Which of 13 crystals that contain carbon has a volume per atom of 14.3 Å³, within 0.2 Å³? We calculate volume per atom for one candidate at a time, at the PBE level with VASP 6.6.1.

Known values of mean atomic mass for all candidates are given in the following table.

\begin{tabular}{lr}
\hline
candidate & mean atomic mass (u) \\
\hline
Nb4WCN4 (R3m) & 62.35 \\
Lu2Ni3B2C4 (Cmmm) & 54.15 \\
Al3B5C (Amm2) & 16.33 \\
Fe2CuPd3C (Fd-3m) & 72.36 \\
Ta4Ni2C (Fd-3m) & 121.89 \\
CrC (WC type) & 32.00 \\
Er2Fe17C2 (C2/m) & 62.28 \\
ZrGeSnC (Pmm2) & 73.64 \\
Ta3Nb2C5 (I4/mmm) & 78.87 \\
Si6GeC5 (P31m) & 25.10 \\
Ta6NbNi6C8 (P6/m) & 77.47 \\
HfTa2C3 (C2/m) & 96.07 \\
V4CN3 (Pm-3m) & 32.23 \\
\hline
\end{tabular}

Among crystals that contain carbon, a higher mean atomic mass has mostly gone with a larger volume per atom in earlier results. The choice of candidates follows this trend.

The calculation for Fe2CuPd3C comes first and returns 12.8 Å³. Next is Ta3Nb2C5, whose mean atomic mass of 78.87 u is higher. Its result is 11.2 Å³. For Ta3Nb2C5, the value departs from the target despite the guidance from mean atomic mass. Other factors evidently matter, and the search goes on. Since the value is too low, HfTa2C3 is tried next, having a higher mean atomic mass of 96.07 u. It yields 11.6 Å³. A higher mean atomic mass is needed, and Ta4Ni2C (121.89 u) is calculated next, returning 14.2 Å³. Matching the target of 14.3 Å³, this crystal is the one sought, found after four runs.